Selecting from films that contain magnesium by surface energy

This search goes through 11 films that contain magnesium to find one with a surface energy of 1.629 J/m² within 0.040 J/m². The calculations use PBEsol in SIESTA, one crystal at a time.

The following table lists the mean nearest-neighbour distance of each candidate, taken from earlier calculations.

\begin{tabular}{lrrr}
\hline
candidate & crystal structure & film & mean nearest-neighbour distance (Å) \\
\hline
MgCdTe2(11-20) & R3m & 9.3 Å & 2.78 \\
MgGaN(100) & P4/nmm & 7.9 Å & 1.95 \\
MgCu2O3(010) & Pmmn & 14.0 Å & 1.97 \\
MgF2(100) & rutile & 9.3 Å & 1.97 \\
MgZnF4(100) & P-42\_1m & 4.7 Å & 1.95 \\
KMgSb(10-10) & P6\_3mc & 4.2 Å & 2.87 \\
Ba2Mg(101) & I4/mcm & 11.2 Å & 3.56 \\
CaMg2Bi2(0001) & P-3m1 & 7.6 Å & 2.94 \\
LaMg3(110) & Fm-3m & 10.5 Å & 3.20 \\
MgZnO2(110) & P4/mmm & 8.4 Å & 2.11 \\
MgPd(110) & CsCl type & 11.3 Å & 2.69 \\
\hline
\end{tabular}

In earlier results for films that contain magnesium, crystals with a larger mean nearest-neighbour distance were mostly found to have a lower surface energy. This is taken into account when selecting the next candidate.

Starting with MgZnO2(110), we obtain a surface energy of 1.083 J/m². This is too low, so a crystal with a smaller mean nearest-neighbour distance is next: MgGaN(100), whose mean nearest-neighbour distance is 1.95 Å. It gives 1.602 J/m². Since this is within the tolerance of the target, no further crystals need to be examined.